Using rev-vdW-DF2 in CP2K, we look for the share of Ge replaced by As at which Ge (diamond) reaches a density of states near the Fermi level of 0.19 states/eV per atom, allowing a deviation of 0.01 states/eV per atom. We cannot choose the setting freely, because runs are possible only at 0, 3.12, 6.25 and 12.5 %.

At 3.12 %, the starting point, the result is 0.16 states/eV per atom. The result is too low, but from one point we cannot yet see the direction. A second run at 0 % gives 0.05 states/eV per atom. Since the last step took us the wrong way, we go to the other side, to 6.25 %, and obtain 0.19 states/eV per atom. Since this lies within the tolerance, no further runs are needed. In total the search took three runs.